# Finding the thickness of a film with (001) faces at which HfC (rock salt) has the surface energy we want

Which thickness of a film with (001) faces brings the surface energy of HfC (rock salt) to 1.784 J/m²? We accept anything within 0.004 J/m². To find out, we run PBE in CP2K. The catch is that runs exist for 4.6, 7, 9.3 and 11.6 Å and for nothing in between.

At 7 Å, the first run gives 1.792 J/m². The value is above the target. We do not yet know the direction, so the next run is at 4.6 Å. That gives 1.870 J/m². That made things worse. So we try 9.3 Å instead, going the other way. It gives 1.782 J/m². That is close enough to the target. The search took three runs.

Below is the full list of runs. Each row is one run, in the order it was made.

```
thickness (Å)	surface energy (J/m²)
7	1.792
4.6	1.870
9.3	1.782
```